Lattice parameter c of InCuO2 (R-3m) as a function of pressure

A target lattice parameter c of 17.29 Å, with a tolerance of 0.01 Å, is set for InCuO2 (R-3m). The required pressure is located by calculations with PET-OMAD-S in UPET. Calculations can be carried out at 0, 3, 6 and 9 GPa and at no other settings.

The search is started at 9 GPa, where 17.20 Å is obtained. Because pressure usually shortens the lattice parameters, and the value so far is too low, the search was moved to 6 GPa. A value of 17.22 Å was found. The last step went the right way but not far enough, so 0 GPa, further on, is run next. It gives 17.29 Å. This is within the tolerance, and the search ends after three runs.

The runs are summarized in the following table in order of execution.

| pressure (GPa) | c (Å) |
|---|---|
| 9 | 17.20 |
| 6 | 17.22 |
| 0 | 17.29 |